Target: lattice parameter b of GeSnS2 (Pmn2_1) equal to 10.5256 Å, tolerance 0.0300 Å. Variable: pressure. Method: rVV10. Program: the unnamed code. Runs are available only at the following settings: 0, 2, 4 and 8 GPa.

At 0 GPa, the calculated value is 11.1103 Å. The current result is too high. It is known that pressure usually shortens the lattice parameters. Accordingly, 2 GPa is chosen next. Result: 10.9033 Å. A straight line through the last two runs reaches the target at about 5.6 GPa. The nearest available setting is 4 GPa, which gives 10.7560 Å. A straight line through the two most recent results crosses the target at approximately 7.1 GPa. Calculated at 8 GPa: 10.5430 Å. This meets the target within the tolerance, which concludes the search.